The aim is to find the biaxial strain in the (0001) plane at which Sc2AlIn2N5 (R3m) has a mean nearest-neighbour distance of 2.2232 Å, to within 0.0010 Å. Calculations use PBEsol in VASP. Runs are possible only at -0.8, 0, +0.8 and +1.6 %.

At 0 %, the first run gives 2.2142 Å. The value so far is too low. Since stretching a crystal usually moves its atoms apart, the next setting is +1.6 %. It gives 2.2324 Å.

Drawing a straight line through the last two results gives about +0.79 %. At +0.8 %, the nearest setting, the result is 2.2233 Å. This lies within the tolerance. The search stops here, after three runs.